### Biaxial strain in the (0001) plane as a control on the density of ZrMn6Al3As3 (P-6m2)

We sought the biaxial strain in the (0001) plane at which the density of ZrMn6Al3As3 (P-6m2) reached 6.21 g/cm³ to within 0.02 g/cm³, using PET-OMat-S calculations in UPET. The available runs covered 0, +1.5, +3 and +4.5 % and no other settings.

Starting at 0 %, we obtained 6.52 g/cm³.

The value was too high. Since stretching a crystal usually lowers its density, the next run used +3 %, which gave 6.22 g/cm³. The value was within the tolerance, which ended the search.